# Minimum direct gap of ZrHfSnO6 (P3m1) as a function of pressure

Runs with r2SCAN+rVV10 in VASP are used to find the pressure at which ZrHfSnO6 (P3m1) reaches a minimum direct gap of 3.669 eV. A deviation of up to 0.010 eV is accepted. All structures come from an earlier relaxation with PBE. The runs are limited to 0, 5, 10 and 15 GPa.

First run: at 0 GPa, the value is 3.495 eV. The first run at an extreme setting gave a value that was too low. This leaves settings on one side only. We therefore try 10 GPa. The result is 3.674 eV. This is within the tolerance of the target, 3.669 eV. The search ends here, after two runs. An interpolation between the runs puts exactly 3.669 eV at roughly 9.72 GPa.